Selecting from crystals of space group P6_3/mmc for a required minimum direct gap

Among 12 crystals of space group P6_3/mmc, we search for one whose minimum direct gap is 6.208 eV within 0.100 eV. The candidates are calculated one by one with r2SCAN+rVV10, using the unnamed code.

We start from results that are already available. Earlier calculations give the following values of formation energy for the candidates.

| candidate | formation energy (eV/atom) |
|---|---|
| ZnMoN2 | −0.4858 |
| Rb3W2Cl9 | −1.6416 |
| WTe2 | −0.0833 |
| MoSe2 | −0.7559 |
| MgCN2 | −0.8087 |
| Zn2AlInO5 | −2.1879 |
| CaClF | −3.5152 |
| MoTe2 | −0.3061 |
| InTe | −0.4375 |
| ScAuO2 | −2.4664 |
| Ba3BPO3 | −2.5423 |
| LuAuO2 | −2.4464 |

In crystals of space group P6_3/mmc, as earlier results show, the minimum direct gap mostly decreases as the formation energy becomes higher. This served as our guide in the search. First we calculate MoSe2 and obtain 1.493 eV. The last result falls short, so we go to CaClF, where the formation energy is lower (−3.5152 eV/atom). The calculation gives 6.179 eV. This is within the tolerance of the target value, so this crystal is the one we wanted and no further candidates need to be checked.